The aim of this search is to find which of 10 films that contain titanium has a density of states near the Fermi level of 0.84 states/eV per atom, within 0.02 states/eV per atom. The density of states near the Fermi level is calculated for one candidate at a time with PBEsol in GPAW. For each candidate, the mean nearest-neighbour distance has been determined in earlier calculations. These values are as follows.

```
candidate        crystal structure                     film  mean nearest-neighbour distance (Å)
Ti2Pd3(001)                   Cmcm                    6.8 Å                                2.569
Ti4ZnAs4Se(001)             I4/mmm                    7.6 Å                                2.481
Ti2FeS4(001)                  C2/m                    5.1 Å                                2.243
HfTiSi2(010)                Pmc2_1                   15.3 Å                                2.506
TiN(110)                 rock salt                    8.9 Å                                2.037
TiTaC2(10-10)                 R-3m                    3.6 Å                                2.057
Ti3ZnFe2(110)                    –  12 Å, Zn at the surface                                2.518
Zr2TiN3(001)                  Immm                    4.7 Å                                2.144
TiPdSi2(010)                Pmc2_1                    9.5 Å                                2.418
TiNbN2(001)               I4_1/amd                   10.7 Å                                2.089
```

For films that contain titanium, a larger mean nearest-neighbour distance has mostly been accompanied by a higher density of states near the Fermi level in earlier results. This relation is used to direct the search. The first candidate is TiTaC2(10-10), whose density of states near the Fermi level comes out as 0.38 states/eV per atom. As the value is too low, the search moved to a larger mean nearest-neighbour distance, taking Ti3ZnFe2(110) (2.518 Å). The outcome was 0.77 states/eV per atom. The last result is too low, so a crystal with a larger mean nearest-neighbour distance was taken next: Ti2Pd3(001), with a mean nearest-neighbour distance of 2.569 Å. It gave 0.97 states/eV per atom. The search is complete, and it has not produced a match. Taking the results to date and the guiding rule into account, the mean nearest-neighbour distance of the wanted crystal should be between 2.518 Å and 2.569 Å. The untried candidates do not include any with a value in that interval. The closest result obtained was 0.77 states/eV per atom, for Ti3ZnFe2(110).